For NaMgAs (P4/nmm), the biaxial strain in the (001) plane is varied until the band gap is within 0.01 eV of 2.33 eV. All runs use PBE0@PBE in GPAW 26.7.0. Before the property calculations, each structure was relaxed with PBE. The data set contains runs at -2.4, -1.2, 0, +1.2 and +2.4 % and at no other settings.

Starting value: 2.24 eV at +1.2 %.

The result is too low. A second point at +2.4 % is needed to establish the direction. It gives 2.19 eV.

Fitting a straight line to the last two results puts the target near -1.0 %. The run at -1.2 %, the closest available setting, gives 2.33 eV.

With 2.33 eV at -1.2 %, the target of 2.33 eV is met after three runs.